## Searching crystals that contain oxygen for a target band gap

Search over 11 crystals that contain oxygen. Target band gap: 2.34 eV within 0.10 eV. Each candidate is a separate PBE calculation in CP2K. Known formation energies from earlier calculations, listed by candidate:

```
candidate           formation energy (eV/atom)
RbRu2SbO6 (P4/mmm)                       −0.91
NaLiV2O6 (C2/c)                          −2.34
KNa2AuO2 (Pnnm)                          −1.08
HfGeO4 (Pc)                              −2.52
NbVCO (P3m1)                             −1.13
La4Zr3O12 (R-3)                          −3.42
LaTiO3 (P3m1)                            −2.82
AlCuW2O8 (P2)                            −2.11
Li2SnO3 (C2/c)                           −1.77
MgTiB2O6 (R-3)                           −2.63
Si3TeO8 (C2)                             −2.16
```

Among crystals that contain oxygen, a higher formation energy mostly goes with a smaller band gap. This is known from earlier results. The search uses it to pick candidates. The search starts with Si3TeO8, which gives 3.42 eV. That is too high. Next comes a crystal with a higher formation energy: Li2SnO3, at −1.77 eV/atom. It gives 2.36 eV. This is the crystal the search was for. The search ends.